The target is a minimum direct gap of 1.76 eV ± 0.04 eV. Among 10 crystals of space group I-42m, candidates are calculated one by one using PBEsol (VASP). Earlier calculations give the mean nearest-neighbour distance of each candidate:

| candidate | mean nearest-neighbour distance (Å) |
|---|---|
| SrSn2PbO6 | 2.1675 |
| NaLaTi2O6 | 2.0548 |
| ZrHf2TiO8 | 1.9718 |
| NaAg2PS4 | 2.2649 |
| Al2SnPbO6 | 1.9973 |
| SrCaTi2O6 | 2.0592 |
| LiAg2PS4 | 2.2240 |
| HfCu2HgS4 | 2.3327 |
| BaCaSn2O6 | 2.1737 |
| Ba6SiSnO10 | 2.1848 |

Previous results for crystals of space group I-42m establish a tendency for the minimum direct gap to be smaller where the mean nearest-neighbour distance is larger. The search makes use of this.

For SrSn2PbO6, the first candidate, the calculated minimum direct gap is 2.00 eV.

Since the result is too high, the next candidate has a larger mean nearest-neighbour distance. LiAg2PS4, with 2.2240 Å, gives 1.78 eV.

This crystal is therefore identified as the one sought, and no further candidates are examined.